Screening crystals of space group R-3c that contain oxygen for one particular linear thermal expansion coefficient at 300 K

Which of 13 crystals of space group R-3c that contain oxygen has a linear thermal expansion coefficient at 300 K of 7.63 ×10⁻⁶/K, within 1.00 ×10⁻⁶/K? The linear thermal expansion coefficient at 300 K is calculated with PET-OMAD-S in UPET, one candidate at a time.

Previous work has computed the bulk modulus for each candidate. The table collects these values.

```
candidate  bulk modulus (GPa)
AlBO3                  204.04
LuBO3                  110.24
CdCO3                  100.22
NaNO3                   28.28
Al2O3                  236.76
GaBO3                  197.24
Ti2O3                  224.08
Ga2O3                  211.32
Rh2O3                  248.79
MgCO3                  110.25
ScBO3                  166.56
LiNO3                   43.08
InBO3                  161.15
```

In earlier results for crystals of space group R-3c that contain oxygen, those with a higher bulk modulus mostly had a smaller linear thermal expansion coefficient at 300 K. This rule shapes which candidate comes next.

We start with Rh2O3. The calculation gives 4.98 ×10⁻⁶/K. This is below the target. A candidate with a lower bulk modulus should help, and Ti2O3 has one, at 224.08 GPa. Its result is 6.46 ×10⁻⁶/K. A straight line through the last two results puts the target at a bulk modulus of about 204.55 GPa. Of the candidates left, AlBO3 comes nearest, at 204.04 GPa. It gives 6.28 ×10⁻⁶/K. The result for AlBO3 moved away from the target, against the rule of thumb. So the bulk modulus is not all that counts. The search goes on. Because the result is too low, GaBO3 is calculated next. Its bulk modulus of 197.24 GPa is lower, and it yields 6.80 ×10⁻⁶/K. That makes this crystal the answer. It took four runs to find it.